### On the biaxial strain in the (0001) plane required for a prescribed in-plane stress of Ge2SiN4 (R3m)

The target is an in-plane stress of -4.469 GPa for Ge2SiN4 (R3m), within 0.900 GPa. The corresponding biaxial strain in the (0001) plane is located by a sequence of PBE calculations in VASP 6.6.1. Only the settings -1.5, -0.75, +0.75 and +1.5 % are accessible to the calculations.

At -1.5 %, the first calculation yields -9.927 GPa.

The current value is too low. It is known that more stretching needs more tensile stress. The search therefore moves to +0.75 %, which yields 4.564 GPa.

The straight line through the two most recent results meets the target at roughly -0.65 %. At -0.75 %, the nearest setting that can be used, the calculation gives -4.756 GPa.

With this result inside the tolerance, the search ends.